Selection of a crystal from films that contain boron for a set density of states near the Fermi level

The aim was to find which of 14 films that contain boron had a density of states near the Fermi level of 0.46 states/eV per atom, within 0.02 states/eV per atom. The density of states near the Fermi level was calculated with PBEsol in VASP 6.6.1 for one candidate at a time.

For each candidate, the mean nearest-neighbour distance obtained in earlier calculations is listed in the table that follows.

```
candidate     crystal structure                    film  mean nearest-neighbour distance (Å)
Fe3NiB2(110)               Fmm2                   3.6 Å                                1.970
MgBC(11-20)               P-6m2                  10.0 Å                                1.870
Be2B(111)          antifluorite                  15.8 Å                                1.945
WB2(10-10)             P6_3/mmc                   5.0 Å                                1.819
Ti3BSe2(100)                  –  10 Å, B at the surface                                2.279
CoNiB2(110)                Amm2                   5.2 Å                                1.920
CoW2B2(100)                Immm                   6.3 Å                                2.023
AlMoB(001)                 Cmcm                   7.7 Å                                2.141
MoB2(10-10)            P6_3/mmc                   7.6 Å                                1.886
FeNi3B2(110)               Fmm2                   3.6 Å                                1.936
OsB2(100)                  Pmmn                   8.6 Å                                1.890
NiB(001)                   Cmcm                   5.9 Å                                1.920
CoB4(010)                  Pnnm                   5.3 Å                                1.742
InB2N3(110)                   –  8 Å, In at the surface                                1.656
```

In earlier results for films that contain boron, crystals whose mean nearest-neighbour distance was larger mostly also had a higher density of states near the Fermi level. Candidates were chosen with this in mind.

Fe3NiB2(110) was calculated first, and its density of states near the Fermi level was found to be 0.73 states/eV per atom.

The value lay above the target, so the search moved to a smaller mean nearest-neighbour distance. For CoB4(010), with 1.742 Å, the calculation gave 0.31 states/eV per atom.

A straight line through the last two results put the target at a mean nearest-neighbour distance of about 1.823 Å. Of the candidates left, WB2(10-10) came nearest, at 1.819 Å, and it gave 0.47 states/eV per atom.

The crystal that met the target was WB2(10-10), with 0.47 states/eV per atom, found after three runs.